Here the aim is to find, among 12 crystals that contain zirconium, one with a band gap of 0.93 eV, within 0.20 eV. The calculations use TASK in GPAW and cover one candidate at a time. The geometry of each crystal was relaxed beforehand, using PBEsol.

The table lists each candidate with its mean atomic mass, which is already known.

| candidate | structure | mean atomic mass (u) |
|---|---|---|
| ZrSe2 | P4_2/nmc | 83 |
| ZrNiSn | half-Heusler | 90 |
| Ba2ZrSnO6 | P4/mmm | 58 |
| ZrTiSn2O6 | I4mm | 47 |
| Ca2ZrSnO6 | P4/mmm | 39 |
| Zr2SiGeO8 | Pm | 34 |
| ZrHfZn2O6 | R3 | 50 |
| Zr2HfTiSe8 | Amm2 | 87 |
| BaZrO3 | cubic perovskite | 55 |
| CaZrO3 | cubic perovskite | 36 |
| ZrCoP | half-Heusler | 60 |
| Ba2ZrPbO6 | Fm-3m | 67 |

Earlier results for crystals that contain zirconium show that those with a higher mean atomic mass mostly have a smaller band gap. This guides the choice. Zr2SiGeO8 is the first candidate. Its band gap is 3.61 eV. Since this is too high, ZrCoP is chosen next. Its mean atomic mass, 60 u, is higher. It gives 1.60 eV. By a linear estimate, the target needs a mean atomic mass of about 69 u. Among the remaining crystals, Ba2ZrPbO6 is closest (67 u). It gives 3.12 eV. The result for Ba2ZrPbO6 moved away from the target. This goes against the rule of thumb. So the mean atomic mass is not all that counts. The search goes on. Since the last result is too high, the next candidate has a higher mean atomic mass: ZrNiSn, at 90 u, giving 0.72 eV. On a straight line through the last two points, the target lies at a mean atomic mass of about 88 u. Zr2HfTiSe8, with 87 u, is nearest among those left. Its result is 0.80 eV. The value is close enough to 0.93 eV. This crystal is therefore the answer.